Runs with r2SCAN in the unnamed plane-wave code determine at which thickness of a film with (100) faces the maximum atomic spin moment of VO2 (P4_2/mnm) equals 1.251 μB, within 0.009 μB. A relaxation with PBE precedes these calculations and supplies the crystal structures. Only the settings 6.9, 9.2, 11.5 and 13.7 Å are available for runs.

The search begins at 11.5 Å, with a result of 1.085 μB. This is too low, and one run does not show which way to move, so the second run goes to 13.7 Å. It gives 1.059 μB. The last step went the wrong way, so the next run moves to the other side, to 9.2 Å. It gives 1.137 μB. The last step moved in the right direction but not far enough, so the next run goes further, to 6.9 Å. It gives 1.248 μB. This lies within the tolerance of the target, so the search ends here.